One by one, 10 crystals that contain strontium can be calculated with MACE-MPA-0 in MACE. The question is which of them has a shear modulus of 36.1 GPa, within 2.0 GPa.

The table shows the formation energy for every candidate, taken from earlier calculations.

```
candidate,formation energy (eV/atom)
SrZn2AsP (P3m1),-0.68
SrMgO2 (Pnma),-2.75
Sr2MgNb2PbO9 (P-3m1),-2.74
BaSrCa2Sb2O (Imm2),-1.62
SrCa2PbO (P4/mmm),-1.57
SrHfRu2Si2 (P4mm),-0.55
BaSr3Cu4O8 (Cm),-1.82
Sr2ZrRuO6 (P4/mmm),-2.62
K5Sr2Bi3 (I4/mmm),-0.53
SrCaCd4Sb4 (C2/m),-0.49
```

A pattern from earlier results for crystals that contain strontium helps here: those whose formation energy is higher mostly have a shear modulus that is lower.

The search starts with Sr2ZrRuO6, whose shear modulus turns out to be 74.1 GPa. The result is too high. Aiming lower, we pick a candidate with a higher formation energy, namely SrZn2AsP with −0.68 eV/atom, and obtain 31.8 GPa. That is too low, so the next candidate should have a lower formation energy: SrCa2PbO, at −1.57 eV/atom. It gives 36.6 GPa. The value lies within the tolerance, which makes this crystal the answer to the search.